Calculations with MACE-MPA-0 in MACE determine at which shear strain between [0001] and [1-100] the mean nearest-neighbour distance of LiMgGa2Ge2 (P3m1) reaches 2.6729 Å within 0.0020 Å. Computations were restricted to 0, +2.25, +4.5 and +6.75 %.

The calculation at 0 % comes first and gives 2.6950 Å. The first run used an extreme setting and gave a value above the target, so only settings on one side remain. The next is +2.25 %, which gives 2.6851 Å.

A straight line through the last two runs reaches the target at about +5.0 %. The nearest available setting, +4.5 %, gives 2.6741 Å. The target of 2.6729 Å is thus met within tolerance, after three runs.